Which of 13 crystals that contain aluminium has a longitudinal speed of sound of 6.523 km/s, within 0.100 km/s? To answer this, PET-OMat-S calculations in UPET were run for one candidate at a time. Each candidate's volume per atom, as obtained in earlier calculations, is given in the following table.

```
candidate,volume per atom (Å³)
Al3GaSb4 (P-43m),30.2
Al4BiSb3 (Cm),31.1
AlCo (CsCl type),11.6
Al2Ga2Sb3P (Cmm2),27.6
AlGaAu2O4 (R-3m),12.0
Sc2AlGaN4 (R3m),10.3
BaSrTaAlO6 (F-43m),12.6
Mn2Al (I4/mmm),11.5
AlIn3Pd2 (Cmmm),21.4
TiTaAl9Mo (Fmm2),15.6
TiCrAlC (P-3m1),12.5
Al4NiCu2Ag (Pmmm),13.8
Al6NiRh2Ru3 (Cmmm),13.3
```

The search drew on earlier results for crystals that contain aluminium, in which a larger volume per atom mostly coincided with a lower longitudinal speed of sound.

First, Al4NiCu2Ag was calculated. Its longitudinal speed of sound came out as 5.184 km/s.

The result lay below the target. The next candidate, Sc2AlGaN4, had a smaller volume per atom (10.3 Å³) and gave 8.682 km/s.

From the last two points, a straight line gave about 12.5 Å³ for the volume per atom at the target. TiCrAlC, with 12.5 Å³, was nearest among those left and gave 7.903 km/s.

Too high. A larger volume per atom was sought, and Al6NiRh2Ru3, at 13.3 Å³, gave 6.491 km/s.

This was the crystal sought, and the search for 6.523 km/s ended after four runs.